## Searching among crystals that contain lead for a given minimum direct gap

The search concerns 15 crystals that contain lead, and the goal is a minimum direct gap of 0.521 eV, within 0.100 eV. With r2SCAN in VASP, the candidates are calculated one at a time. The crystal structures had been relaxed beforehand with PBEsol.

The table below lists the mean atomic mass of each candidate, which is already known.

```
candidate,mean atomic mass (u)
CdPb2SeS2 (P3m1),112
BaPbO2 (Pma2),94
CsPbCl3 (R3m),89
PbTeO3 (P2_1/m),77
ZrSnPb2O6 (P4mm),72
Hg3PbS4 (R3m),117
ScTaPb2O6 (Pmm2),74
ScNbPb2O6 (P4/mmm),65
Cd4PbTe4Se (R3m),125
BaZr2PbO6 (I4mm),62
CaZrTiPbO6 (Pmm2),48
HfSn2Pb3O9 (Cmmm),79
ZrTiPb2O6 (I4/m),65
HfTiPb2O6 (P4mm),74
PbTiO3 (I4/m),61
```

For crystals that contain lead, earlier results link a higher mean atomic mass to a smaller minimum direct gap in most cases. The choice of the next candidate follows this rule. A first calculation, for CdPb2SeS2, yields a minimum direct gap of 0.920 eV. Since the value exceeds the target, the search moves to Hg3PbS4, whose mean atomic mass of 117 u is higher. Its result is 0.558 eV. Here the target of 0.521 eV is met, and the crystal in question has been found after two runs.